## Screening crystals that contain zinc for a prescribed minimum direct gap

Among 10 crystals that contain zinc, we seek one with a minimum direct gap of 0.47 eV within 0.10 eV. The minimum direct gap is calculated for one candidate at a time with HSE06 in the unnamed plane-wave code. The crystal structures were relaxed beforehand with r2SCAN.

Known values of mean atomic mass for the candidates are given below.

| candidate | structure | mean atomic mass (u) |
|---|---|---|
| ZnCdSe2 | P3m1 | 84 |
| Ca5ZnO6 | Amm2 | 30 |
| ZnSnAsP | I2_12_12_1 | 72 |
| ZnGaAgSe3 | Cm | 80 |
| Zn5Hg2Te6Se | Imm2 | 112 |
| ZnS | P6_3mc | 49 |
| Zn2Cd2Te3Se | P3m1 | 102 |
| ZnPb2Te2Se | I4/mmm | 136 |
| ZnCuAgSnSe4 | I-4 | 84 |
| ZrZnF6 | R-3 | 34 |

Earlier results for crystals that contain zinc show that those with a higher mean atomic mass mostly have a smaller minimum direct gap. This tendency guides the choice of candidates. For the first candidate, Ca5ZnO6, the calculation yields 3.90 eV. The value lies above the target. The next candidate, ZnGaAgSe3, has a higher mean atomic mass of 80 u and gives 1.14 eV. This result is too high, so a crystal with a higher mean atomic mass is chosen next: ZnCuAgSnSe4, with a mean atomic mass of 84 u. It gives 0.53 eV. This identifies the crystal sought, and no further candidates need to be examined.